Which strain along [1-100] under uniaxial stress gives Ga3InTe4 (P3m1) the minimum direct gap I want

At which strain along [1-100] under uniaxial stress does the minimum direct gap of Ga3InTe4 (P3m1) reach 1.06 eV, within 0.01 eV? I answered this with TASK calculations in GPAW. All structures come from an earlier relaxation with PBE+D3(BJ). I have 0, +0.5, +1 and +1.5 % to choose from when setting up runs, and nothing in between.

I began with 0 % and got 1.21 eV. The next run uses +1 % and gives 1.12 eV. I chose it because the first run, made at the extreme setting, gave a result that was too high, so only settings on one side were left. From a linear estimate over the last two runs, the target should be near +1.67 %. The nearest setting I can use is +1.5 %: 1.07 eV. This meets the target of 1.06 eV within the tolerance, and I stopped after three runs.